Sought: a crystal among 10 films that contain nitrogen whose surface energy is 2.24 J/m², within 0.08 J/m². The surface energy is obtained with PBE in SIESTA, for one candidate at a time. Earlier calculations provide the mean nearest-neighbour distance of every candidate. The values are shown below.

| candidate | crystal structure | film | mean nearest-neighbour distance (Å) |
|---|---|---|---|
| Ca2N(11-20) | R-3m | 3.6 Å | 2.201 |
| Si3N4(0001) | P6_3/m | 4.4 Å | 1.690 |
| InN(001) | rock salt | 9.3 Å | 2.336 |
| La2Si3N4O3(100) | P-42_1m | 3.9 Å | 1.819 |
| AlN(11-20) | wurtzite | 9.3 Å | 1.860 |
| Zr3N2(0001) | R-3c | 10.4 Å | 2.186 |
| Zr2TiN3(001) | I4/mmm | 20.3 Å | 2.186 |
| BN(110) | zinc blende | 9.0 Å | 1.534 |
| WN(10-10) | wurtzite | 5.0 Å | 1.927 |
| HfN(001) | rock salt | 9.1 Å | 2.215 |

The choice was guided by earlier results for films that contain nitrogen, in which the surface energy is mostly lower where the mean nearest-neighbour distance is larger.

The first candidate is Ca2N(11-20), and its surface energy comes out as 0.80 J/m².

Since the value is too low, a candidate with a smaller mean nearest-neighbour distance is chosen. Si3N4(0001) (1.690 Å) gives 2.91 J/m².

A straight line through the last two results puts the target at a mean nearest-neighbour distance of about 1.852 Å. Of the remaining candidates, AlN(11-20) comes closest (1.860 Å), and it gives 2.41 J/m².

The straight line through the two latest results indicates a mean nearest-neighbour distance of about 1.918 Å. Among those left, WN(10-10), at 1.927 Å, is nearest. It yields 1.16 J/m².

The search was stopped after four runs. A mean nearest-neighbour distance between 1.860 Å and 1.927 Å is expected for the wanted crystal, as inferred from the results collected and from the rule followed in the search. None of the candidates left untried lies in that interval. Of the crystals computed, AlN(11-20) came closest, with 2.41 J/m².